### The volume per atom of MgZn2O3 (I-4m2) as a function of the biaxial strain in the (100) plane

The question here is at which biaxial strain in the (100) plane the volume per atom of MgZn2O3 (I-4m2) comes to 11.744 Å³, to within 0.020 Å³. Calculations with rigid-ion Morse in LAMMPS are used to find it. The settings open to us are limited to -1, 0, +1 and +2 %, so only these can be considered.

The first run, at 0 %, gives 11.806 Å³. The result is too high. Physics helps with the next choice here: stretching a crystal usually gives it more volume. Following this, we move to -1 %, which gives 11.693 Å³. The search ends without a matching setting. The settings -1 % and 0 % are neighbours, and the target of 11.744 Å³ lies between their results, but neither result falls within the tolerance. The closer of the two is -1 %, with 11.693 Å³. A straight line between the two results would reach the target at about -0.5 %.